### Setting the mean nearest-neighbour distance of AlIn3N4 (C2/m) by strain along [001] under uniaxial stress

The aim is the strain along [001] under uniaxial stress at which the mean nearest-neighbour distance of AlIn3N4 (C2/m) comes to 2.147 Å, within 0.002 Å. The runs use PET-OMAD-S in UPET 0.3.1. The accessible settings are limited to -1, 0, +1 and +2 %.

At 0 %, the first run yields 2.153 Å. The value so far is too high. Since stretching a crystal usually moves its atoms apart, the next run uses -1 %, which gives 2.143 Å. No available setting reaches 2.147 Å within tolerance. The target lies between the results for -1 % and 0 %, and -1 % is the closer, at 2.143 Å. A linear estimate places the target at about -0.6 %.